We look for a crystal among 9 crystals that contain silicon whose minimum direct gap is 2.719 eV, to within 0.200 eV. Each candidate is calculated in turn, using G0W0@PBE in VASP. The crystal structures were relaxed beforehand with PBEsol.

For every candidate, the mean atomic mass is known in advance. It is listed below.

```
candidate  structure  mean atomic mass (u)
Si2GePbO8       C2/m                 38.67
HfSi3O8         C2/m                 32.56
Si2Sn           P3m1                 58.29
Si3Ge             Pm                 39.22
HfTi2SiO8       Pmm2                 35.86
ZrSiO4         I-4m2                 30.55
Na2SiO3       Cmc2_1                 20.34
YScSi2O7          C2                 27.46
SiTe2          I-42d                 94.43
```

Within crystals that contain silicon, the mean atomic masses and minimum direct gaps from earlier results mostly move in opposite directions. A higher mean atomic mass thus points to a smaller minimum direct gap. This guides which candidate is tried next.

First, ZrSiO4 is calculated. The result is 5.451 eV. Too high, so we move to a higher mean atomic mass. The candidate is Si3Ge, at 39.22 u. The calculation yields 1.084 eV. From a linear estimate through the last two points, the target lies at a mean atomic mass of about 35.97 u. HfTi2SiO8, at 35.86 u, comes closest and returns 4.155 eV. The target is lower than this result. A candidate with a higher mean atomic mass is therefore chosen. Si2GePbO8, at 38.67 u, gives 2.700 eV. This crystal meets the requirement. The search ends after four runs.